# Finding the biaxial strain in the (0001) plane that gives Ti (hcp) the desired maximum zone-centre phonon frequency without LO shift

This section follows a search for the biaxial strain in the (0001) plane that brings the maximum zone-centre phonon frequency without LO shift of Ti (hcp) to 202 cm⁻¹, with a tolerance of 1 cm⁻¹, based on spline MEAM runs in LAMMPS. Runs are available at -3.6, -2.4, -1.2 and 0 % and at no other settings, which means the setting in question can only be one of these.

Starting at 0 %, the calculation gives 226 cm⁻¹. The first run sat at one end of the available settings, and its value came out too high. That left settings on one side only, so the search moved to −2.4 %, which gave 210 cm⁻¹. Drawing a straight line through the two most recent points puts the target at roughly −3.6 %, and the run at −3.6 %, the nearest available setting, yields 202 cm⁻¹. Since the value is within the tolerance, the search ends at this run, having used three runs in total.